Pressure as a route to a target longitudinal speed of sound in LiCl (rock salt)

The question is at which pressure the longitudinal speed of sound of LiCl (rock salt) reaches 5.8 km/s, within 0.1 km/s. Calculations with PET-OMAD-S in UPET answer it. Calculations are available only at 0, 2.5, 5 and 7.5 GPa, so the answer must be chosen from these settings.

In the first run, at 0 GPa, the value obtained is 5.5 km/s.

The opening run, at the outermost setting, returned a value that is too low. The remaining candidates all lie on one side of it, so 2.5 GPa follows, with a result of 5.8 km/s. This agrees with the target of 5.8 km/s within the tolerance, so the search ends after two runs.